For Si3GeC4 (P3m1), we look for the pressure that gives a density of 3.893 g/cm³, accepting a deviation of 0.020 g/cm³. The runs are done with VASP at the PBE level. No settings other than 0, 5, 10 and 20 GPa can be used for a run.

At 0 GPa, the first calculation gives 3.807 g/cm³. Known from physics: pressure raises the density. With the current value too low, the search moves to 5 GPa and obtains 3.903 g/cm³. That meets the target of 3.893 g/cm³: at 5 GPa the result is 3.903 g/cm³. The search took two runs. For reference, interpolation between the runs gives about 4.48 GPa for exactly 3.893 g/cm³.